For Cd6TeSe3S2 (Pm), the aim is a minimum direct gap of 0.32 eV, within 0.01 eV. The strain along [001] under uniaxial stress is varied, and each setting is calculated with PBEsol+D3 in SIESTA 5.4.2. All calculations start from structures that had been relaxed with r2SCAN. Calculations are available only at -1.6, -0.8, 0, +0.8 and +1.6 %.

The search begins at +0.8 %, which yields 0.35 eV. The result lies above the target. A single run gives no direction, so the next run is at +1.6 %. This yields 0.32 eV. This meets the target of 0.32 eV within the tolerance. Two runs were needed in total.